## A target maximum zone-centre phonon frequency without LO shift among crystals of space group I-4

We searched 17 crystals of space group I-4 for a maximum zone-centre phonon frequency without LO shift of 327 cm⁻¹ within 30 cm⁻¹, calculating one candidate at a time with PBEsol in VASP. From earlier calculations, the candidates have the following mean nearest-neighbour distances:

```
candidate   mean nearest-neighbour distance (Å)
MgHgPb2As4                                 2.65
ScAsO4                                     1.74
CaIn2Te4                                   2.85
LiGePO4                                    1.71
ZnAlGaSe4                                  2.42
In5AsP4                                    2.55
Zn2GaPN4                                   1.79
ZnAl2Se4                                   2.41
Na2CuPS4                                   2.30
CaAl2S4                                    2.33
AlAsS4                                     2.20
Ga2CuAuS4                                  2.31
GaIn4As5                                   2.55
Si4PbC5                                    1.92
YAl2InN4                                   1.98
ZnIn2Te4                                   2.70
MgZn4S5                                    2.33
```

The choice is guided by earlier results for crystals of space group I-4: where the mean nearest-neighbour distance is larger, the maximum zone-centre phonon frequency without LO shift is mostly lower. We start with CaIn2Te4, which gives 178 cm⁻¹. Since the value is too low, we pick MgHgPb2As4 with its smaller mean nearest-neighbour distance (2.65 Å) and obtain 283 cm⁻¹. Too low. Next is In5AsP4, with the smaller mean nearest-neighbour distance of 2.55 Å, giving 333 cm⁻¹. That matches 327 cm⁻¹ within tolerance, and this crystal is the one looked for, found after three runs.